To locate the biaxial strain in the (001) plane that brings the in-plane stress of ScVAs3I3 (Pm) to 1.276 GPa (tolerance 0.200 GPa), we carried out a series of PBE+D3(BJ) calculations with VASP. Calculations are available only at the following settings: -2.4, -1.2, +1.2 and +2.4 %.

An initial calculation at -2.4 % yields -1.931 GPa. Because more stretching needs more tensile stress, a value that is too low indicates on which side the target lies. The next run was therefore made at -1.2 % and yielded -0.897 GPa. From a linear estimate based on the last two runs, the target should be reached near +1.3 %. The run at +1.2 %, the nearest available setting, gives 0.770 GPa. Drawing a straight line through the two most recent runs gives an estimate of about +1.9 %. The nearest setting available is +2.4 %, which yields 1.398 GPa. This agrees with the target of 1.276 GPa within the tolerance, and the search ends after four runs.